**Crystals that contain silicon screened by maximum zone-centre phonon frequency without LO shift**

The search covers 12 crystals that contain silicon. Goal: a maximum zone-centre phonon frequency without LO shift of 341.5 cm⁻¹, within 30.0 cm⁻¹. Each candidate is run separately with PET-OMAD-S in UPET.

Known in advance, the mean atomic mass of each candidate is listed below:

\begin{tabular}{lrr}
\hline
candidate & structure & mean atomic mass (u) \\
\hline
BSi2Sb & I-42d & 47 \\
PdSiGe & P31m & 69 \\
ZrTiV2Si4 & Pm & 44 \\
ZrSi5Ge6 & Pmm2 & 56 \\
ZrHfSiGe & Pmm2 & 93 \\
HfSi & Pnma & 103 \\
ZrSiC2 & R3m & 36 \\
ZrSiGe4N8 & R3m & 37 \\
WSiC2 & P-4m2 & 59 \\
In2Si2O7 & C2/m & 36 \\
ZnSiN2 & R3m & 30 \\
SnSiO4 & Cmmm & 35 \\
\hline
\end{tabular}

Among crystals that contain silicon, those with a higher mean atomic mass mostly have a lower maximum zone-centre phonon frequency without LO shift, according to earlier results. The choice follows that.

1. The first candidate is ZrSiC2. Its maximum zone-centre phonon frequency without LO shift comes out as 756.0 cm⁻¹.
2. Above target, so PdSiGe is chosen for its higher mean atomic mass of 69 u. It yields 333.2 cm⁻¹.

That matches 341.5 cm⁻¹ within the tolerance, so this is the crystal.